Dependence of the lattice parameter c of AlGa4P5 (Imm2) on the share of P replaced by N

The aim is to find the share of P replaced by N at which the lattice parameter c of AlGa4P5 (Imm2) reaches 4.664 Å, within 0.050 Å. Calculations with PBE in VASP 6.6.1 are used to answer this. Calculations are available only at the settings 0, 20, 60, 80 and 100 %.

A first calculation at 60 % gives a value of 4.913 Å.

The value is above the target, and one result alone does not indicate the direction to go. A second run at 20 % gives 5.274 Å.

A linear estimate from the last two results places the target near 88 %. The closest setting that can be used is 80 %, and it yields 4.695 Å.

Since this value is within the tolerance of the target value, no further runs are needed.